At which share of Cd replaced by Mg does the band gap of CdTe (wurtzite) reach 2.6 eV, give or take 0.1 eV? Calculations with HSE06@PBE in GPAW 26.7.0 can answer that. The atomic positions and cell shapes come from an earlier relaxation with PBEsol. Results can be obtained for 0, 25, 50, 75 and 100 % and nothing in between.

The first run, at 100 %, gives 3.3 eV. The opening run sat at one end of the range of settings, and its value was too high. With only one direction left to explore, we move to 50 %, which produces 2.3 eV.

The last two runs, joined by a straight line, reach the target at roughly 65 %. So the next run is at 75 %, the nearest setting available, giving 2.6 eV. With this result inside the tolerance, the search is complete after three runs.